Target minimum direct gap: a search among crystals that contain nitrogen

This memo tracks a search through 12 crystals that contain nitrogen for a minimum direct gap of 0.855 eV, within 0.080 eV. Each candidate is run separately with PBEsol in VASP 6.6.1.

We already have the mean nearest-neighbour distance of every candidate from earlier calculations. The table sums it up.

```json
[
  {"candidate": "Ga4N3F3 (C2)", "mean nearest-neighbour distance (Å)": 1.948},
  {"candidate": "Mg2GeSnN4 (Pc)", "mean nearest-neighbour distance (Å)": 1.966},
  {"candidate": "Hf3Si3N8 (P31c)", "mean nearest-neighbour distance (Å)": 1.818},
  {"candidate": "InAlN2 (Pca2_1)", "mean nearest-neighbour distance (Å)": 1.954},
  {"candidate": "Y3AlN4 (P-43m)", "mean nearest-neighbour distance (Å)": 2.076},
  {"candidate": "ScAl2B3N6 (P31m)", "mean nearest-neighbour distance (Å)": 1.654},
  {"candidate": "GaBPN (P3m1)", "mean nearest-neighbour distance (Å)": 1.773},
  {"candidate": "ScAlInN3 (I4mm)", "mean nearest-neighbour distance (Å)": 2.079},
  {"candidate": "Y2AlIn3N6 (Cm)", "mean nearest-neighbour distance (Å)": 2.189},
  {"candidate": "YSc2GaN4 (I4/mmm)", "mean nearest-neighbour distance (Å)": 2.175},
  {"candidate": "Sc3Al2InN6 (Pmm2)", "mean nearest-neighbour distance (Å)": 2.126},
  {"candidate": "YAlGa2N4 (P3m1)", "mean nearest-neighbour distance (Å)": 1.961}
]
```

The choice is guided by earlier results for crystals that contain nitrogen, where a larger mean nearest-neighbour distance usually came with a smaller minimum direct gap.

For the first candidate, ScAl2B3N6, the minimum direct gap is 3.572 eV. Too high. Next is ScAlInN3, whose mean nearest-neighbour distance is larger at 2.079 Å, and it gives 0.900 eV. This is the crystal we were looking for, so the search stops after two runs.